## Matching a required density within a set of crystals that contain bismuth

This record covers a search among 10 crystals that contain bismuth for a density of 9.134 g/cm³ within 0.200 g/cm³. The density of each candidate was calculated individually, using AM05 in SIESTA 5.4.2.

The candidates and their known mean atomic mass were as follows.

```
candidate       structure  mean atomic mass (u)
GaIn3Bi3As           Pmm2                   140
PdBiSe              P2_13                   131
NaLiBi2O6             R32                    54
Sr4Hf4Pb4BiAs          P1                   156
LaBi3          Cu3Au type                   191
TlBiTeSe             C2/m                   155
Ba6LiBiN2           P-6m2                   107
NaBiTeSe             P3m1                   110
Pd2PtBi3             R-3c                   172
GeBi3                  Cm                   175
```

The choice was guided by earlier results for crystals that contain bismuth, among which a higher mean atomic mass mostly went with a higher density.

1. The initial candidate, GaIn3Bi3As, yielded a density of 6.692 g/cm³.
2. Since the value fell short of the target, GeBi3 was chosen for its higher mean atomic mass of 175 u. The result was 9.270 g/cm³.

The requirement was met, and no further crystals were examined.